I want to know at what share of In replaced by Al the lattice parameter a of GaIn3N4 (Pm) comes to 5.49 Å, within 0.03 Å, and I determine this from PET-MAD-S 1.6 calculations run in UPET. I can run the calculation at 0, 33.3, 66.7 and 100 % and at no other setting.

Starting point: 66.7 %, with a result of 5.23 Å. The value is below the target. With only one point I cannot tell which way to move, so I ran a second calculation at 0 %, which gives 5.58 Å.

The runs at 0 % and 66.7 % bracket the target. The next run, at 33.3 %, gives 5.47 Å. This value is acceptable, and I stopped the search.